Here the goal is a density of 4.135 g/cm³ for ZrAl2O5 (Cmcm), within 0.008 g/cm³, and the setting to vary is biaxial strain in the (001) plane. All runs use PBEsol in the unnamed plane-wave code. Runs were only possible at 0, +1, +2 and +3 %, so the answer is limited to those points.

First try: 0 %, which gives 4.202 g/cm³.
Here the physics helps: stretching a crystal usually lowers its density. With the current value too high, the search moves to +2 %, giving 4.119 g/cm³.
Since 0 % and +2 % bracket the target, I tried +1 %, which lies between them, and got 4.161 g/cm³.
Neither +1 % nor +2 % gets within tolerance, although 4.135 g/cm³ lies between their results and no setting sits between them. Best of the two is +2 % with 4.119 g/cm³. Linear interpolation suggests the target corresponds to about +1.6 %.